**Finding the biaxial strain in the (001) plane that gives ZrHfO4 (P-4m2) the wanted mean nearest-neighbour distance**

Problem: at which biaxial strain in the (001) plane does the mean nearest-neighbour distance of ZrHfO4 (P-4m2) reach 2.0648 Å, to within 0.0008 Å? We answer this with MACE-MPA-0 calculations in MACE 0.3.16. Keep in mind that calculations are available only at -1.5, -1, -0.5 and 0 %, so the answer has to be one of these settings.

The calculation at 0 % comes out at 2.0749 Å.

So far the result is too high. Recall that stretching a crystal usually moves its atoms apart. Following that, we try -1 % next and obtain 2.0649 Å.

This is within the tolerance, so the search stops here.